# Biaxial strain in the (001) plane required for a target strain normal to the plane in SrTi2PbO6 (P4/mmm)

To find at which biaxial strain in the (001) plane the strain normal to the plane of SrTi2PbO6 (P4/mmm) comes to 0.4 %, within 0.1 %, we ran calculations with r2SCAN in VASP 6.6.1. Only the settings -1, -0.5, +0.5 and +1 % can be used for the calculations.

We start at +1 %, which gives −0.7 %. The value so far is too low. Since a crystal that is stretched in a plane usually gets thinner across it, the next run moves to +0.5 %, which gives −0.3 %. The straight line through the last two points crosses the target at about −0.38 %. Running at −0.5 %, the closest available setting, gives 0.4 %. This is within the tolerance, so the search ends here after three runs.